**Identifying a crystal with the required minimum direct gap from among crystals that contain aluminium**

We require a crystal, from 11 crystals that contain aluminium, whose minimum direct gap is 2.93 eV (tolerance 0.10 eV). Each candidate is calculated in turn with GPAW 26.7.0 at the r2SCAN level.

For each candidate, the formation energy from previous calculations is tabulated below.

```
candidate     structure  formation energy (eV/atom)
Mg3Al2S6             R3                      -1.477
Al5SbAs5P            Cm                      -0.425
AlGa2In3As6          Cm                      -0.434
AlGaS2           I4/mcm                      -0.848
SrAlSnH            P3m1                      -0.547
Al4As3P            Pmm2                      -0.661
AlIn7N8           P-42m                      -0.251
La2ScAl3O9         Cmmm                      -3.421
Al2In4Sb3As3         Cm                      -0.312
YAl2GaN4          P-42m                      -1.185
ScAl2InN4          P4mm                      -1.081
```

Past results for crystals that contain aluminium suggest that a higher formation energy mostly means a smaller minimum direct gap, and this is used to guide the search.

Al5SbAs5P was calculated first and gives 1.00 eV.

Next comes Mg3Al2S6, chosen for its lower formation energy of -1.477 eV/atom because the last result was too low, and it yields 3.66 eV.

From the last two results, a linear estimate puts the target at a formation energy of roughly -1.188 eV/atom. Among those left, YAl2GaN4 is nearest with -1.185 eV/atom. It yielded 3.00 eV.

That matches the target of 2.93 eV, so this is the crystal being looked for.